### Searching crystals that contain scandium for a target maximum zone-centre phonon frequency without LO shift

Which of 10 crystals that contain scandium has a maximum zone-centre phonon frequency without LO shift of 294 cm⁻¹, within 30 cm⁻¹? The maximum zone-centre phonon frequency without LO shift is calculated with MACE-MPA-0 in MACE, one candidate at a time. The table lists the mean nearest-neighbour distance for each candidate, taken from earlier calculations.

| candidate | structure | mean nearest-neighbour distance (Å) |
|---|---|---|
| ScH2 | fluorite | 2.0631 |
| CaSc2NbO6 | R32 | 2.0016 |
| Sc2Si3N4O3 | P-42_1m | 1.7665 |
| Sc6In2O | Fm-3m | 2.4398 |
| ScSe | rock salt | 2.7296 |
| ScGa2InO6 | P-3m1 | 2.0026 |
| ScHfSi | P6_3/mmc | 2.7782 |
| Sc2CdO4 | spinel | 2.1455 |
| ScHfTaO6 | P4_2nm | 2.0297 |
| ScAgS2 | R-3m | 2.6552 |

In earlier results for crystals that contain scandium, those with a larger mean nearest-neighbour distance mostly have a lower maximum zone-centre phonon frequency without LO shift. The choice of candidate follows this trend. First calculated is CaSc2NbO6: 698 cm⁻¹. Above the target. Next is Sc6In2O, whose mean nearest-neighbour distance is larger at 2.4398 Å, giving 346 cm⁻¹. Since the result lies above the target, ScAgS2 comes next, with a larger mean nearest-neighbour distance of 2.6552 Å. Its value is 287 cm⁻¹. This crystal fits the target, and no further candidates are needed.